### Determination of the biaxial strain in the (0001) plane at which ZnS (wurtzite) attains a target Poisson's ratio

The aim was to find the biaxial strain in the (0001) plane for which the Poisson's ratio of ZnS (wurtzite) equals 0.3380 to within 0.0010. To this end, PBEsol calculations were run with Quantum ESPRESSO 7.5. No runs can be carried out except at -3, -2, -1 and 0 %.

Initially, -1 % was used, and 0.3224 was obtained.
The first value lies below the target. To establish which way to proceed, a second run was carried out at -2 %. The result was 0.3295.
A linear estimate from the two most recent runs gives about -3.2 %. Since -3 % is the nearest available setting, it was used. The result was 0.3378.
This lies within the tolerance, and the search is ended.